**Search over biaxial strain in the (10-10) plane for a prescribed strain normal to the plane of Ga2TeS (R-3m)**

The question addressed here is which biaxial strain in the (10-10) plane gives Ga2TeS (R-3m) a strain normal to the plane of -0.577 %, with a tolerance of 0.200 %. The answer is obtained from r2SCAN calculations in the unnamed plane-wave code. Calculations are available only at the following settings: -1, -0.5, +0.5 and +1 %.

Starting at +1 %, the value obtained is -0.930 %.

At this stage the result is too low. It is known that a crystal that is stretched in a plane usually gets thinner across it. The search therefore moves to +0.5 %, where the calculated value is -0.458 %.

The result matches the target within the tolerance, and the workflow stops after two runs.

From the runs on either side, the setting that gives exactly -0.577 % is estimated by interpolation to be about +0.626 %.